Which isotropic strain gives Pt (Pm-3m) a shortest interatomic distance of 2.651 Å, to a tolerance of 0.004 Å? Runs with PBE in the unnamed plane-wave code settle the question. Only the settings -1.76, 0, +0.91 and +1.34 % may be used for the runs.

A first run at +1.34 % gives 2.661 Å.
It is known that stretching the lattice lengthens the bonds. With the current value too high, the appropriate next setting is therefore 0 %, giving 2.625 Å.
Linear estimation from the last two runs suggests +0.97 %. Taking the nearest available setting, +0.91 %, one obtains 2.649 Å.
That result lies within the tolerance, and the search is complete.

For reference, the runs are set out below in the order in which they were made.

| strain (%) | shortest distance (Å) |
|---|---|
| 1.34 | 2.661 |
| 0 | 2.625 |
| 0.91 | 2.649 |